Adjusting share of Ge replaced by Si to reach a given lattice parameter b in Ti2TaPd3Ge3 (Amm2)

The share of Ge replaced by Si that brings the lattice parameter b of Ti2TaPd3Ge3 (Amm2) to 11.2844 Å ± 0.0200 Å is sought, using SevenNet-0 in SevenNet. Calculations can be set up at 0, 33.3, 66.7 and 100 % and at no other settings.

The first run, at 66.7 %, gives 11.2266 Å. The result falls short of the target. A second run at 33.3 %, to find the direction, gives 11.2849 Å. The target is met within the tolerance, which ends the search. An interpolation between runs puts the exact value of 11.2844 Å near 33.6 %.